**Screening films that contain phosphorus to match a target ionisation energy**

Which of 13 films that contain phosphorus had an ionisation energy of 5.68 eV, within 0.04 eV? To find out, we calculated the ionisation energy of one candidate at a time, using HSE06@PBE in GPAW 26.7.0. The structures used here came from an earlier relaxation with PBEsol. The following table shows the band gap for each candidate, taken from earlier calculations.

| candidate | crystal structure | film | band gap (eV) |
|---|---|---|---|
| BeSnP2(110) | I-42d | 9.5 Å | 1.052 |
| Si6P2N4O3(010) | – | 8 Å, P at the surface | 2.404 |
| Al2SbP(11-20) | P3m1 | 4.1 Å | 2.348 |
| Al5As2P3(110) | – | 10 Å, As at the surface | 1.484 |
| Sr2InPO6(110) | Fm-3m | 8.2 Å | 1.728 |
| AlIn2P3(010) | Imm2 | 6.1 Å | 1.240 |
| Al2B3P5(010) | Cm | 3.4 Å | 2.333 |
| Ga3AsP2(010) | Imm2 | 17.5 Å | 1.500 |
| Al2Ga2In2As3P3(100) | – | 8 Å, P at the surface | 1.732 |
| AlInAsP(010) | Cc | 8.2 Å | 1.960 |
| GaInAsP(010) | Pm | 14.2 Å | 1.601 |
| BiPO4(001) | Cmcm | 14.4 Å | 5.328 |
| Al5AsP4(100) | I-4 | 13.1 Å | 1.025 |

From earlier results we knew that, for films that contain phosphorus, the ionisation energy mostly rose with the band gap. So when we needed a higher ionisation energy, we looked at candidates with a larger band gap.

1. Our first calculation was for Al5AsP4(100), which gave 5.50 eV.
2. The last value was too low, so we looked for a larger band gap. With 1.240 eV, AlIn2P3(010) fit, and it gave 5.66 eV.

Since this matched the target of 5.68 eV closely enough, we had found the crystal we wanted.